### Setting the mean nearest-neighbour distance of WGeO5 (I4mm) through the pressure

Runs with PET-MAD-S 1.6 in UPET are to find the pressure at which the mean nearest-neighbour distance of WGeO5 (I4mm) is 1.791 Å, within 0.001 Å. The settings are limited to 0, 1.5, 3, 4.5 and 6 GPa.

First run at 4.5 GPa: 1.784 Å. Value too low. Because pressure usually brings the atoms closer together, the search moves to 3 GPa. Result: 1.790 Å. This lies within tolerance. No further runs are needed.